# Search among crystals that contain tungsten for a target volume per atom

This search runs through 10 crystals that contain tungsten one at a time, calculating the volume per atom with PET-OMat-S in UPET 0.3.1, until one gives 15.8 Å³ within 0.2 Å³. Known beforehand for all candidates is the mean atomic mass, given here:

```
candidate  structure  mean atomic mass (u)
TaCo4W         P-6m2                100.09
NiCu2WO6          R3                 46.56
Hf3WSi8         Amm2                 78.67
Y2WSiO8          I-4                 43.14
Hf3WO8         P-4m2                 70.61
Ti3VW2N6        Amm2                 53.86
Ir3Ru3W2       P-6m2                155.94
ReW2            Fmmm                184.63
MgZnW2O8          P2                 48.78
NbW2Mo          Pmmm                139.13
```

Earlier results for crystals that contain tungsten show that those with a higher mean atomic mass mostly have a larger volume per atom. This guides the choice of candidates.

1. The search starts with MgZnW2O8, which gives 11.5 Å³.
2. This is too low, so the next candidate has a higher mean atomic mass: NbW2Mo, with 139.13 u. It gives 16.5 Å³.
3. The result exceeds the target. Next comes Hf3WSi8, whose mean atomic mass is lower at 78.67 u. Result: 15.8 Å³.

With this result inside the tolerance, the crystal is identified and the search is complete after three runs.